The question here is which of 10 crystals that contain tin has a band gap of 3.54 eV, within 0.10 eV. The band gap is calculated one candidate at a time with TASK in GPAW 26.7.0. The geometries were taken from an earlier relaxation with r2SCAN.

Each candidate's mean atomic mass, which is known beforehand, is given below.

| candidate | structure | mean atomic mass (u) |
|---|---|---|
| TiGeSn2O8 | Cmm2 | 40.49 |
| MnSnO3 | R-3 | 44.33 |
| MgAg2SnSe4 | I-42m | 84.33 |
| GeSnO4 | Pnc2 | 42.56 |
| SrSnO3 | cubic perovskite | 50.87 |
| CaSnO3 | R-3 | 41.36 |
| MgAg2SnS4 | I-42m | 60.87 |
| Si7Sn | Amm2 | 39.41 |
| MgGeSnO5 | Amm2 | 36.95 |
| SiSn2 | P3m1 | 88.50 |

Earlier results for crystals that contain tin show that those with a higher mean atomic mass mostly have a smaller band gap. This guides the choice of the next candidate.

We start with SiSn2, which gives 0.18 eV. Since the value is too low, the next candidate is GeSnO4, with a lower mean atomic mass of 42.56 u. Its result is 2.90 eV. The result lies below the target. We therefore move to a lower mean atomic mass and calculate MgGeSnO5 (36.95 u), which yields 3.48 eV. It matches the target of 3.54 eV within the tolerance, and the search stops after three runs.